At which biaxial strain in the (110) plane does the density of CrCo2Si (Heusler) reach 7.920 g/cm³, within 0.020 g/cm³? We answer this with calculations using PBEsol in VASP 6.6.1. The available settings are -4.5, -3, -1.5 and 0 %, and runs can only be done at these values.

At 0 %, the first calculation gives 7.624 g/cm³.
So far the value is too low. Here some physics helps: stretching a crystal usually lowers its density. Following that, we try −3 % and get 7.924 g/cm³.
So the answer is −3 %, where the value is 7.924 g/cm³. That took two runs in all.